**Setting the density of Mo3SnSe3S5 (P3m1) by variation of strain along [11-20] under uniaxial stress**

The aim was to find the strain along [11-20] under uniaxial stress at which the density of Mo3SnSe3S5 (P3m1) reached 5.85 g/cm³, within 0.01 g/cm³. This was determined by calculations with PBE+D3(BJ) in VASP 6.6.1. The calculations were restricted to -3, -2, -1 and 0 %, and no other settings were available.

The first run, at 0 %, gave 5.78 g/cm³. The current value was too low, and because stretching a crystal usually lowers its density, the search turned to the side this implied. At −1 % the result was 5.81 g/cm³. A linear estimate put the target at approximately −2.3 %. The closest setting that could be used was −2 %, where the result was 5.85 g/cm³. This met the target of 5.85 g/cm³ within the tolerance, and no further runs were made.